Calculations with r2SCAN in VASP are used to find a biaxial strain in the (001) plane for Y2HfO5 (Cmcm). At that setting, the volume per atom should equal 15.192 Å³ within 0.040 Å³. Calculations are available only at the following settings: -1.2, 0, +1.2 and +2.4 %.

The first run, at 0 %, gives 15.423 Å³. The current value is too high. We recall that stretching a crystal usually gives it more volume. This points to -1.2 % as the next setting, and the calculation gives 15.186 Å³. The run at -1.2 % gives 15.186 Å³, which meets the target of 15.192 Å³. This required two runs.